Calculations with LDA in CP2K 2026.2 are used to locate the biaxial strain in the (001) plane at which the volume per atom of Al7Co (Pmmm) equals 14.47 Å³ to within 0.01 Å³. Runs are available only at 0, +0.5, +1 and +1.5 %.

Run 1 at 0 %: 14.21 Å³.
The current value is too low, and stretching a crystal usually gives it more volume. This points to +0.5 % as the next setting. It gives 14.29 Å³.
A linear estimate from the last two runs puts the target near +1.63 %. The closest setting available is +1.5 %, and it yields 14.48 Å³.
This is within the tolerance, and the search ends.